Using the unnamed code at the r2SCAN level, I search 10 crystals of space group R3m for a minimum direct gap of 1.5 eV, with a tolerance of 0.1 eV, calculating one candidate at a time. For each candidate, earlier calculations provide the mean nearest-neighbour distance, which I list below.

```
candidate    mean nearest-neighbour distance (Å)
Al3Ga2As5                                   2.46
CdPb3Te2Se2                                 3.07
GaAl3N4                                     1.90
Al2In3Sb5                                   2.74
AlInAsP                                     2.48
Ga7As6P                                     2.43
ZnSnSbAs                                    2.60
Al3InSb4                                    2.69
Al3GaInN5                                   1.92
Mg5Te2S3                                    2.52
```

Among crystals of space group R3m, a larger mean nearest-neighbour distance has mostly gone with a smaller minimum direct gap in earlier results, and I rely on this to choose among the candidates.

A first calculation for CdPb3Te2Se2 yields 1.0 eV. Too low. A crystal with a smaller mean nearest-neighbour distance comes next, namely Al2In3Sb5 at 2.74 Å, which gives 0.6 eV. The value for Al2In3Sb5 runs against the expected trend, so I cannot rely on the mean nearest-neighbour distance alone. With the result below the target, I move to Ga7As6P, whose mean nearest-neighbour distance of 2.43 Å is smaller. The calculation gives 1.1 eV. The value lies below the target, so I select Al3GaInN5, with a smaller mean nearest-neighbour distance of 1.92 Å. I find 1.5 eV. This crystal matches the target of 1.5 eV within the tolerance, so it is the one I was looking for. The search took four runs.